We want the strain along [001] under uniaxial stress at which Al (fcc) has a uniaxial stress of -2.2 GPa, give or take 0.2 GPa, and find it with PBEsol in the unnamed plane-wave code. Only the settings -2, -1, +1 and +2 % are available for runs.

Starting at +1 %, the result is 0.9 GPa. The value so far is too high. Since more stretching needs more tensile stress, the next run moves to -1 %, which gives -1.4 GPa. On a straight line through the two most recent points, the target would be met at about -1.7 %. The closest available setting, -2 %, gives -2.2 GPa. The result lies within the tolerance, which ends the search after three runs.